**Which biaxial strain in the (001) plane sets the volume per atom of Hf2Zn3Rh3 (P4mm) to a given value**

The aim is the biaxial strain in the (001) plane at which Hf2Zn3Rh3 (P4mm) has a volume per atom of 15.38 Å³ (tolerance 0.01 Å³). Runs were done with PET-OMAD-S in UPET 0.3.1. There are no runs outside 0, +0.5, +1 and +1.5 %, so intermediate settings cannot be checked.

A first run at 0 % yields 15.31 Å³. Current result: too low. Stretching a crystal usually gives it more volume, so the correction points one way, and +0.5 % is the next run. It gives 15.38 Å³. That is close enough to 15.38 Å³ to be within the tolerance, so no further runs are needed.